The aim is to find, among 15 crystals that contain sulfur, a crystal whose minimum direct gap is 2.315 eV to within 0.100 eV. Candidates were calculated one after another using PW91 in FLEUR. Structural relaxation was carried out beforehand with PBEsol, and the resulting structures were used without further change. The mean atomic mass is available for all candidates and is tabulated here.

```
candidate   structure  mean atomic mass (u)
RbScS2           R-3m                  48.6
La2SO2          P-3m1                  68.4
Al2CdS4           I-4                  42.1
BaS         rock salt                  84.7
NaBiS2           R-3m                  74.0
Li5AgSO2       P4/mmm                  23.0
ZnS            P6_3mc                  48.7
InS              Pnnm                  73.4
CdHgS2         P6_3mc                  94.3
TlBiS2           R-3m                 119.4
NaBiS2           Fdd2                  74.0
Cd2HgSeS2        Imm2                  94.8
Zn3Cd3Se5S       P3m1                  80.0
BeCd2SeS2        Imm2                  62.8
LiHS             Ama2                  13.3
```

Among crystals that contain sulfur, a higher mean atomic mass has in earlier results mostly gone together with a smaller minimum direct gap, and the search makes use of this. The value obtained for Zn3Cd3Se5S, the starting candidate, is 0.652 eV. The value lies below the target. Al2CdS4, whose mean atomic mass is lower at 42.1 u, is therefore calculated next and gives 2.980 eV. Linear estimate from the last two results: a mean atomic mass of about 52.9 u. The closest remaining candidate is ZnS, at 48.7 u. It gives 2.226 eV. This is the crystal that was looked for, and the search concludes after three runs.